**Finding the pressure at which Sr4ZrTi3O12 (Pmmm) reaches a target volume per atom**

Question: at which pressure does the volume per atom of Sr4ZrTi3O12 (Pmmm) reach 12.405 Å³, within 0.020 Å³? Calculations with PBEsol in VASP answer it. Runs are possible only at 0, 2, 4 and 6 GPa.

We start at 4 GPa and get 12.145 Å³. The value so far is too low. Since pressure lowers the volume per atom, the next run uses 2 GPa. It gives 12.273 Å³. A straight line through the last two results puts the target at roughly -0.1 GPa. At 0 GPa, the nearest setting available, the value is 12.408 Å³. That is within the tolerance. The search ends after three runs.